We sought the pressure at which the lattice parameter a of MgO (P6_3/mmc) reaches 3.4430 Å, within 0.0060 Å, using rigid-ion Morse calculations in LAMMPS. Runs can be carried out only at 0, 4, 8, 12 and 16 GPa, with no intermediate settings.

The first run, at 0 GPa, gives 3.5066 Å. It is known that pressure usually shortens the lattice parameters. As the value reached so far is too high, the search moves to the side this points to, where 8 GPa gives 3.4437 Å. The result lies close enough to 3.4430 Å to fall within the tolerance, and no further runs are needed.